## Finding a wanted maximum zone-centre phonon frequency without LO shift among crystals of the Cu3Au type

The search covers 9 crystals of the Cu3Au type for a maximum zone-centre phonon frequency without LO shift of 117.8 cm⁻¹, within 3.0 cm⁻¹. Each candidate is run separately with MACE-MPA-0 in MACE. Earlier calculations give the volume per atom of each candidate:

| candidate | volume per atom (Å³) |
|---|---|
| TaFe3 | 12.602 |
| HgSb3 | 26.893 |
| VIr3 | 14.152 |
| TaHg3 | 20.231 |
| InAu3 | 18.947 |
| InAg3 | 18.993 |
| TaCu3 | 13.950 |
| InCu3 | 14.411 |
| Co3Au | 12.682 |

Since a larger volume per atom has mostly meant a lower maximum zone-centre phonon frequency without LO shift for crystals of the Cu3Au type in earlier results, the next candidate is picked by its volume per atom. First candidate: InAg3, with a maximum zone-centre phonon frequency without LO shift of 132.5 cm⁻¹. This is too high. The next candidate should have a larger volume per atom. TaHg3, at 20.231 Å³, gives 116.7 cm⁻¹. With this result the search has found its crystal, after two runs.